This search covers 15 crystals of three elements. The aim is a minimum direct gap of 2.9 eV, within 0.2 eV, calculated with LDA in GPAW, one crystal after another. The structures come from an earlier relaxation with r2SCAN, a different method from the one used here.

Each candidate comes with a known mean atomic mass, as follows:

| candidate | mean atomic mass (u) |
|---|---|
| YPO4 (I4_1/amd) | 30.65 |
| CdPt3O6 (Cmmm) | 79.36 |
| ZrHfO4 (Pc) | 55.62 |
| HgSO4 (F-43m) | 49.44 |
| SbNO (Cc) | 50.59 |
| Cd5Te4Se (I-4) | 115.14 |
| Zn4TeS3 (Cm) | 60.66 |
| Ga2CdO4 (spinel) | 45.12 |
| ScGaO3 (P6_3/mmc) | 32.54 |
| Zr3TiO8 (Amm2) | 37.46 |
| Zr2TiO6 (I4/mmm) | 36.26 |
| PbHCl (P4/nmm) | 81.22 |
| CaPbO3 (I4/mcm) | 59.05 |
| ZrSi5C6 (P3m1) | 25.31 |
| ZnCdTe2 (Cm) | 108.25 |

Earlier results for crystals of three elements show that those with a higher mean atomic mass mostly have a smaller minimum direct gap. This guides the choice of candidates.

Starting candidate Zr2TiO6. Result: 1.4 eV. That is too low, so we move to a crystal with a lower mean atomic mass: YPO4, at 30.65 u. It gives 6.0 eV. The linear estimate from the last two results points to a mean atomic mass near 34.43 u. The closest remaining candidate is ScGaO3, at 32.54 u. Result: 2.9 eV. That settles it. This crystal is the one sought, found after three runs.